This search looks for a maximum zone-centre phonon frequency without LO shift of 224.20 cm⁻¹, within 20.00 cm⁻¹, among 10 crystals that contain tantalum. Each candidate is calculated in turn with MACE-MPA-0 in MACE 0.3.16. Known values of the mean nearest-neighbour distance, from earlier calculations, are listed for each candidate in the table.

```
candidate   structure  mean nearest-neighbour distance (Å)
HfTa2ZnO8          P2                                 1.96
TaWSiC           C2/m                                 2.24
CaTa3Pb2O9     P4/mmm                                 2.17
TaNb3C4          Pmmm                                 2.24
TaNbAg2S6      Pmc2_1                                 2.40
ScTaCO          P-6m2                                 2.23
TaAsP4O10          Pc                                 1.65
ZrTa3Si4       Cmc2_1                                 2.51
TaGe         P6_3/mmc                                 2.53
Ta4Ru2N3         C2/m                                 2.10
```

In earlier results for crystals that contain tantalum, a larger mean nearest-neighbour distance usually accompanies a lower maximum zone-centre phonon frequency without LO shift. Candidates are chosen with this in mind.

We start with ZrTa3Si4, which gives 440.95 cm⁻¹. The value lies above the target, so we move to a larger mean nearest-neighbour distance. TaGe has 2.53 Å and gives 223.33 cm⁻¹. It matches 224.20 cm⁻¹ within the tolerance. The search ends after two runs.